Band gap of Mo4TeSe7 (Pm) as a function of biaxial strain in the (001) plane

This section records a search for the biaxial strain in the (001) plane at which the band gap of Mo4TeSe7 (Pm) equals 0.592 eV to within 0.010 eV. All runs used LDA in Quantum ESPRESSO 7.5. I had relaxed the crystal structures with PBE+D3(BJ) before these calculations. The answer has to come from runs at 0, +1.5, +3 and +4.5 %, as I cannot run at any other setting.

I started at +3 %, which gives 0.469 eV. Since the result is too low and one run cannot show the direction, I ran a second calculation at +1.5 %. The result is 0.565 eV. The change went the right way but fell short. Going further, to 0 %, gives 0.597 eV. The result meets the target of 0.592 eV within the tolerance, so the search ends after three runs.

The table below lists all runs described above, in the order in which I made them.

```
strain (%)	band gap (eV)
3	0.469
1.5	0.565
0	0.597
```